We want to find, among 9 crystals of space group P4/nmm, a crystal with a band gap of 4.7 eV, allowing 0.2 eV either way. The band gap is calculated for one candidate after another with HSE06 in Quantum ESPRESSO. Before these calculations, the crystal structures had been relaxed with a different method, PBEsol. Before starting, it helps to list what we already know: the mean atomic mass of every candidate.

\begin{tabular}{lr}
\hline
candidate & mean atomic mass (u) \\
\hline
SrTiN2 & 40.9 \\
LaSF & 63.3 \\
LaClO & 63.5 \\
LaOF & 58.0 \\
ZrSiS & 50.5 \\
NaAgO & 49.0 \\
CsAgCl2 & 77.9 \\
LaIO & 93.9 \\
CsLiCl2 & 52.7 \\
\hline
\end{tabular}

A useful pattern from earlier results: among crystals of space group P4/nmm, a higher mean atomic mass mostly comes with a larger band gap. We will use this as a guide. Starting with ZrSiS, we get a band gap of 0.0 eV. To bring the value up toward the target, we try CsAgCl2, with a higher mean atomic mass of 77.9 u. The result is 3.7 eV. Since the value falls short, we look for a higher mean atomic mass. LaIO has 93.9 u, and its result is 4.8 eV. This crystal matches the target closely enough, and the search is complete.